The search covers 13 crystals that contain silver, looking for one with a minimum direct gap of 0.79 eV, within 0.08 eV. Each candidate is calculated separately with PBE in VASP 6.6.1. Each candidate's formation energy has been calculated before. The values are as follows.

| candidate | structure | formation energy (eV/atom) |
|---|---|---|
| Ag2IBr | C2/m | −0.33 |
| Li3Ag2BrCl4 | R3m | −1.28 |
| InAg2AsO4 | I-42m | −0.76 |
| AgSbO2 | Pmc2_1 | −0.78 |
| Ag2SiO3 | Cmcm | −1.40 |
| Na2AgBi3S6 | C2/m | −0.57 |
| Li4AgCl5 | Immm | −1.55 |
| ScAgO2 | R3m | −2.18 |
| Ag2Si2O5 | P2 | −1.83 |
| AgGaS2 | R3m | −0.33 |
| Cu2Ag2SO | Cmm2 | −0.20 |
| Ag3IBr2 | P-3m1 | −0.35 |
| BaGaAgF6 | P312 | −2.69 |

Among crystals that contain silver, a higher formation energy has mostly gone with a smaller minimum direct gap in earlier results, and the search uses this to pick candidates.

We begin with InAg2AsO4. Its minimum direct gap comes out as 1.50 eV.

The result is too high. Aiming lower, we pick a candidate with a higher formation energy, namely Cu2Ag2SO with −0.20 eV/atom, and obtain 0.62 eV.

Since the result is too low, the search turns to Ag3IBr2, whose formation energy is lower at −0.35 eV/atom. Its result is 0.79 eV.

The value lies within the tolerance, which makes this crystal the answer to the search.